Task: find the strain along the line at right angles to a shortest lattice vector under uniaxial stress at which the minimum direct gap of As (single layer) reaches 0.46 eV, within 0.02 eV. Calculations use PBEsol in GPAW 26.7.0. We can run at 0, +1, +2 and +3 % and at no other setting.

We begin at 0 % and get 0.15 eV.
The first run used a setting at the end of the range. Its result was too low. Only settings on one side remain. The next run uses +1 %. It gives 0.26 eV.
A straight line through the last two runs reaches the target at about +2.8 %. The nearest available setting is +3 %. It gives 0.45 eV.
The target was 0.46 eV. This result is within the tolerance, so the search stops.

Run log, in chronological order:

```
strain (%)  minimum direct gap (eV)
0                              0.15
1                              0.26
3                              0.45
```